Looking among 11 crystals of space group Pmm2 for a minimum direct gap of 5.16 eV within 0.10 eV. Minimum direct gap is calculated for one candidate at a time, with GLLB-SC in GPAW 26.7.0. Relaxation of the structures was done earlier, with PBE+D3(BJ).

Candidates and their known mean atomic mass:

\begin{tabular}{lr}
\hline
candidate & mean atomic mass (u) \\
\hline
HfTiGe2O8 & 41.63 \\
ZrTiI2N2 & 70.15 \\
SrPbAsI & 124.16 \\
SrPbPI & 113.17 \\
MgCdI2Br2 & 91.72 \\
In2BrClO2 & 62.83 \\
AlB3N4 & 14.43 \\
W3MoSe8 & 106.60 \\
SrPbAsBr & 112.41 \\
W3MoS8 & 75.33 \\
ZrTiN2Cl2 & 39.67 \\
\hline
\end{tabular}

Earlier results for crystals of space group Pmm2 show that those with a higher mean atomic mass mostly have a smaller minimum direct gap. This guides the choice. Beginning with HfTiGe2O8, the result is 4.15 eV. The value lies below the target, and a candidate with a lower mean atomic mass is taken: AlB3N4 (14.43 u), which gives 5.18 eV. It is within tolerance, so this is the crystal sought.